Among 12 crystals that contain indium, one with a mean nearest-neighbour distance of 2.705 Å (tolerance 0.040 Å) is sought. Candidates are calculated one after the other with PET-OMat-S in UPET.

For all candidates, the mean atomic mass is known in advance. The values are as follows.

| candidate | mean atomic mass (u) |
|---|---|
| InCo2 (P6_3/mmc) | 78 |
| ScIn3N4 (Pc) | 56 |
| YSc2InN4 (Cm) | 44 |
| Y6ScInN8 (C2/m) | 50 |
| Ga2In3N5 (Cm) | 55 |
| InNiSi (I4mm) | 67 |
| LiInAuSn (F-43m) | 109 |
| AlGa2InS6 (Cm) | 47 |
| LiInPtPb (F-43m) | 131 |
| In2CdSe4 (spinel) | 94 |
| AlIn2As2P (Cm) | 73 |
| YAl2InN4 (Pm) | 39 |

For crystals that contain indium, previous results indicate that the mean nearest-neighbour distance is mostly larger where the mean atomic mass is higher. This trend is used to choose candidates.

The search begins with AlGa2InS6. Its calculated mean nearest-neighbour distance is 2.342 Å.

That is below the target, so we choose InCo2, whose mean atomic mass of 78 u is higher. It gives 2.537 Å.

From a linear estimate through the last two results, the target lies near a mean atomic mass of 105 u. The closest remaining candidate is LiInAuSn, at 109 u, which gives 3.014 Å.

Following a straight line through the last two results, the target should lie near a mean atomic mass of 89 u. The closest remaining candidate, In2CdSe4 at 94 u, gives 2.725 Å.

This crystal therefore meets the requirement, which completes the search.